# Search for the biaxial strain in the (11-20) plane that gives BaSi2 (CdI2 type) a target strain normal to the plane

The question is at which biaxial strain in the (11-20) plane the strain normal to the plane of BaSi2 (CdI2 type) reaches -0.72 %, within 0.07 %. Calculations with r2SCAN in VASP answer it. Runs are possible only at the following settings: -1.5, -0.75, +0.75 and +1.5 %.

At -0.75 %, the first run gives 0.39 %. The last result was too high. It follows from physics that a crystal that is stretched in a plane usually gets thinner across it. The search accordingly proceeds to +1.5 %. The run gives -0.68 %. This lies within the tolerance. The search ends after two runs.